Finding the pressure at which BeSe (NiAs type) reaches a target mean nearest-neighbour distance

The task is to find the pressure at which BeSe (NiAs type) has a mean nearest-neighbour distance of 2.366 Å, to within 0.003 Å. Calculations with LDA, performed in VASP, provide the answer. Calculations can be carried out only at the following settings: 0, 2, 4, 6 and 8 GPa.

At 0 GPa, the calculation yields 2.422 Å.

It is known that pressure usually brings the atoms closer together. With the present value too high, the search therefore continues with 4 GPa, and the result is 2.392 Å.

A linear estimate from the last two runs places the target near 7.5 GPa. We therefore run at 8 GPa, the closest setting available, and obtain 2.366 Å.

With this value the target of 2.366 Å is met within the tolerance, and the search is finished.

A complete list of the runs, given in the order in which they were performed, appears in the table below.

```
pressure (GPa)  mean nearest-neighbour distance (Å)
0                                             2.422
4                                             2.392
8                                             2.366
```